The aim is to find the biaxial strain in the (0001) plane at which Mg4Zn4Se3S5 (R3m) has a mean nearest-neighbour distance of 2.4060 Å, to within 0.0010 Å. Calculations use PBEsol in SIESTA. The setting can take the values -3, -2, -1 and 0 %, and runs at intermediate settings are not possible.

The first run, at 0 %, gives 2.4124 Å. So far the result is too high. It is known that stretching a crystal usually moves its atoms apart. This points to -2 % as the next setting, which yields 2.3985 Å.

From the last two runs, a linear estimate gives -0.9 %. At -1 %, the closest available setting, the result is 2.4055 Å. This is within the tolerance, so the search stops here.